Which of the crystals that contain silicon has the wanted electronic permittivity

The task is to find, among 8 crystals that contain silicon, a crystal with an electronic permittivity of 6.551, to within 0.100. Each candidate is calculated separately with r2SCAN+D3(BJ) in the unnamed code. Before the calculations, each structure was relaxed using r2SCAN.

Earlier calculations give the minimum direct gap for every candidate. These values are collected in the following table.

| candidate | minimum direct gap (eV) |
|---|---|
| SiC (R3m) | 3.616 |
| Si3N4 (P6_3/m) | 5.204 |
| GaAgSiSe4 (I-4) | 2.345 |
| LiGaSiSe4 (I-4) | 3.215 |
| GaCuSiSe4 (I-4) | 1.881 |
| Cu2SiS3 (Cmc2_1) | 1.758 |
| GaAuSiSe4 (I-4) | 1.580 |
| MgSiP2 (I-42d) | 1.617 |

Earlier results for crystals that contain silicon show that those with a larger minimum direct gap mostly have a lower electronic permittivity. This guides the choice of the next candidate. For LiGaSiSe4, the first candidate, the calculation gives 5.434. The result falls short of the target. We pick a crystal with a smaller minimum direct gap, GaAgSiSe4 at 2.345 eV, and obtain 6.540. The search ends with this crystal, which meets the target after two runs.